## Selecting among crystals of two elements by shear modulus

This section searches 9 crystals of two elements for a shear modulus of 41.91 GPa, with a tolerance of 2.00 GPa. The calculations use AM05 in VASP 6.6.1 and proceed candidate by candidate.

Previous calculations supply the mean nearest-neighbour distance for all candidates. They are listed below.

| candidate | structure | mean nearest-neighbour distance (Å) |
|---|---|---|
| SiGe | zinc blende | 2.409 |
| ZnS | zinc blende | 2.327 |
| LaB6 | Pm-3m | 1.846 |
| YAs | rock salt | 2.876 |
| ZnO | zinc blende | 1.978 |
| GaN | P6_3/mmc | 1.903 |
| ZnSe | zinc blende | 2.448 |
| In2Pd | P4/mmm | 2.805 |
| GaAs | zinc blende | 2.455 |

Among crystals of two elements, a larger mean nearest-neighbour distance has in earlier results mostly gone together with a lower shear modulus. The search draws on this tendency. The first candidate is ZnS. Its shear modulus comes out as 35.20 GPa. The result falls short of the target. We therefore turn to ZnO, whose mean nearest-neighbour distance of 1.978 Å is smaller. Its value is 40.54 GPa. This meets the target of 41.91 GPa within the tolerance. The crystal sought has been found after two runs.